### Choosing the biaxial strain in the (0001) plane for a target volume per atom in ZnS (R3m)

For ZnS (R3m), we search for the biaxial strain in the (0001) plane that gives a volume per atom of 19.34 Å³, with a tolerance of 0.03 Å³. The calculations use AM05+U in VASP 6.6.1. The available settings are -0.8, 0, +0.8 and +1.6 %. Nothing in between can be computed.

We start at 0 % and get 18.91 Å³. It helps to remember that stretching a crystal usually gives it more volume. Our value is too low, so +0.8 % is the next setting on the right side, and it gives 19.12 Å³.

Drawing a straight line through the last two results, the target lies near +1.64 %. The nearest available setting, +1.6 %, gives 19.34 Å³. This value is close enough to the target, and we stop after three runs.